At which biaxial strain in the (0001) plane the density of LiRh (WC type) comes to 7.46 g/cm³, within 0.02 g/cm³, is settled here by calculations with PBEsol in VASP. Only the settings -3, -2, -1 and 0 % were available for the runs.

Starting at 0 %, the calculation gives 7.06 g/cm³. It is known that stretching a crystal usually lowers its density. With the present value too low, the next run therefore uses -2 %, which yields 7.32 g/cm³. Linear estimation from the last two runs gives about -3.1 %. Of the available settings, -3 % lies nearest, and it yields 7.45 g/cm³. The tolerance is satisfied at this point, which concludes the search.

The complete set of runs, arranged in the order in which they were made, is given in the table that follows.

```
strain (%)  density (g/cm³)
0                      7.06
-2                     7.32
-3                     7.45
```